### Finding the strain along [001] under uniaxial stress at which BaTiO3 (P4mm) has the minimum direct gap we want

The goal is a minimum direct gap of 3.881 eV for BaTiO3 (P4mm), within 0.006 eV. We look for the strain along [001] under uniaxial stress that gives it. The runs use HSE06 in VASP. The atoms were not relaxed in these runs. That step had been done before, with PBE. The catch is that runs exist for -0.8, 0, +0.8 and +1.6 % and for nothing in between.

Start with 0 %. The value comes out at 3.805 eV.

That is too low. One run does not tell us which way to go, so we try +1.6 %. It gives 3.877 eV.

This is close enough. The run at +1.6 % gives 3.877 eV. The search needed two runs.